This section seeks the strain along [1-100] under uniaxial stress that brings the volume per atom of AuPd3Sn2 (P-3m1) to 17.91 Å³ within 0.01 Å³, using a series of PET-OMat-S calculations in UPET. The set of settings at which calculations were possible is limited to -2, -1, 0, +1 and +2 %.

The starting point is 0 %, for which the calculation returns 17.85 Å³. At this stage the result is too low. It is known that stretching a crystal usually gives it more volume, and the search therefore moves to +2 %. This setting gives 17.91 Å³. With this result inside the tolerance, the search is complete after two runs.